To find the biaxial strain in the (001) plane that brings the mean nearest-neighbour distance of Al2B3N5 (Cm) to 1.556 Å within 0.002 Å, runs with PBE in VASP 6.6.1 are made at several settings. Runs could be performed at -4.5, -3, -1.5 and 0 % and at no other settings.

The first run, at 0 %, gives 1.563 Å.

The value so far was too high. Since stretching a crystal usually moves its atoms apart, the next run moved to -1.5 %, which gave 1.556 Å.

Since this is within the tolerance of the target value, the search was complete after two runs.